Locating a target maximum atomic spin moment among films that contain palladium

One candidate at a time, the maximum atomic spin moment of 14 films that contain palladium is calculated with PBE in Quantum ESPRESSO until one lies within 0.090 μB of 3.080 μB. Earlier calculations give the density of states near the Fermi level of each candidate, as listed below.

```
candidate       crystal structure                     film  DOS within 0.2 eV of the Fermi level (states/eV per atom)
Co2Pd(110)                 I4/mmm                    7.5 Å                                                      1.101
CoPd(11-20)                  R-3m                    9.4 Å                                                      1.256
NiPdPt2(110)                 Pmmm                    6.7 Å                                                      1.785
Ni3Cu3Pd2(111)                  –   8 Å, Cu at the surface                                                      1.248
Co5Pd2(0001)                    –  14 Å, Pd at the surface                                                      1.052
Ni3Au3Pd2(111)                  –   8 Å, Au at the surface                                                      1.227
Ni2Pd(101)                 I4/mmm                    5.2 Å                                                      1.915
MnFeNiPd(100)                Ama2                    4.3 Å                                                      0.995
Ni5Pd(100)                   C2/m                   12.4 Å                                                      1.828
FePd(11-20)               WC type                    5.4 Å                                                      0.806
FeCo2Pd(110)                 P4mm                    5.6 Å                                                      1.017
Ni2Pd7(110)                     –  12 Å, Ni at the surface                                                      1.652
NiPd(10-10)                 P-3m1                    4.7 Å                                                      1.917
Ni3PdPt(100)                    –   8 Å, Pd at the surface                                                      1.639
```

Among films that contain palladium, a higher density of states near the Fermi level has mostly gone with a smaller maximum atomic spin moment in earlier results. The choice of candidates follows this trend.

First in line is Ni3Cu3Pd2(111), whose maximum atomic spin moment is 0.684 μB. Too low. Next comes FePd(11-20), whose density of states near the Fermi level is lower, at 0.806 states/eV per atom, and its result is 3.048 μB. That value lies close enough to 3.080 μB, and this crystal ends the search after two runs.